Setting the mean nearest-neighbour distance of Al5CuW2 (P4/mmm) by strain along [100] under uniaxial stress

The goal is the strain along [100] under uniaxial stress at which Al5CuW2 (P4/mmm) has a mean nearest-neighbour distance of 2.6619 Å, to within 0.0007 Å. Each run uses PBEsol in GPAW. The available settings are -0.8, 0, +0.8 and +1.6 %. No others can be computed.

The first run, at +1.6 %, gives 2.6668 Å.

The value so far is too high. Since stretching a crystal usually moves its atoms apart, the next setting is 0 %. It gives 2.6569 Å.

A straight line through the last two runs reaches the target near +0.81 %. The nearest available setting is +0.8 %, which gives 2.6617 Å.

That is within the tolerance, so no further run is needed. Total: three runs.